## Screening crystals that contain calcium for a set value of bulk modulus

The search concerns 8 crystals that contain calcium. The aim is to find one with a bulk modulus of 116.70 GPa ± 3.00 GPa, calculating the candidates one at a time with MACE-MPA-0 in MACE 0.3.16. Earlier calculations give the mean nearest-neighbour distance for every candidate. The values are as follows.

```
candidate	mean nearest-neighbour distance (Å)
CaHgGeSe3 (P-6)	2.654
CaZnCd2O4 (Amm2)	2.109
CaMgS2 (R-3m)	2.699
CaZrB4C4 (P4/m)	1.735
CaZrSO2 (P4/mmm)	2.341
CaPb3 (Cu3Au type)	3.501
CaZn2O3 (I-4m2)	2.066
Ca2MgS3 (Cc)	2.565
```

Previous results for crystals that contain calcium relate the two properties. Those with a larger mean nearest-neighbour distance mostly have a lower bulk modulus, and this directs the choice.

1. CaZrB4C4 is calculated first and gives a bulk modulus of 206.07 GPa.
2. The result exceeds the target. The next candidate should have a larger mean nearest-neighbour distance, and Ca2MgS3, at 2.565 Å, is chosen. It yields 42.62 GPa.
3. Joining the last two results by a straight line gives a mean nearest-neighbour distance of about 2.189 Å for the target. CaZnCd2O4, whose mean nearest-neighbour distance is 2.109 Å, is the nearest remaining choice and gives 85.82 GPa.
4. This is too low, so a crystal with a smaller mean nearest-neighbour distance is next: CaZn2O3, with 2.066 Å. It gives 96.10 GPa.

The search ends without a match. From the results so far and the rule guiding the search, the wanted crystal should have a mean nearest-neighbour distance between 1.735 Å and 2.066 Å. None of the untried candidates falls in that interval. The closest result was that of CaZn2O3, at 96.10 GPa.